Adjusting biaxial strain in the (0001) plane to reach a specified volume per atom in Zn2SeS (P3m1)

Which biaxial strain in the (0001) plane gives Zn2SeS (P3m1) a volume per atom of 20.745 Å³, to within 0.040 Å³? This is determined by calculations with Stillinger-Weber in LAMMPS. Runs are possible at -3.6, -2.4, -1.2 and 0 % only.

The first run, at 0 %, gives 21.324 Å³.

Because stretching a crystal usually gives it more volume, a value that is too high calls for a move toward -1.2 %. That run gives 21.041 Å³.

From the last two runs, a linear estimate gives roughly -2.5 %. The closest setting that can be used is -2.4 %. It yields 20.768 Å³.

This is within the tolerance, and the search ends after three runs.